**SrO (rock salt): transverse speed of sound against share of Sr replaced by Ba**

At which share of Sr replaced by Ba does the transverse speed of sound of SrO (rock salt) reach 2.55 km/s, to within 0.04 km/s? Calculations with PBEsol in VASP answer this. The available settings are 0, 25, 50, 75 and 100 %, and no others.

The first run, at 50 %, gives 2.86 km/s. The value is above the target. With only one run the direction is unclear, so 0 % is tried next, giving 3.43 km/s. On a linear estimate the target lies at about 77 %. The nearest setting that can be used is 75 %. It gives 2.65 km/s. The last step went the right way but not far enough. Next is 100 %, which gives 2.47 km/s. No available setting reaches 2.55 km/s within the tolerance. The target sits between the neighbouring settings 75 % and 100 %, and a straight line between their results meets it at about 89 %. The nearer of the two is 100 %, which gives 2.47 km/s.